We want the biaxial strain in the (001) plane at which ZnS (zinc blende) has a phonon-limited electron mobility at 300 K in the strained plane of 471 cm²/(V s), within 1 cm²/(V s). To find it, runs are made with PBEsol in Quantum ESPRESSO. Mobilities combine HSE06 bands (VASP) with GGA electron–phonon couplings (Quantum ESPRESSO). Runs are possible at -3, -2, -1 and 0 % and at no other settings.

Starting at 0 %, we obtain 463 cm²/(V s).

With the first run already at an end of the range and its value too low, there was just one direction left to go. Moving that way to -2 % gave 471 cm²/(V s). The result falls within the tolerance, so no further runs are needed. In all, two runs were made.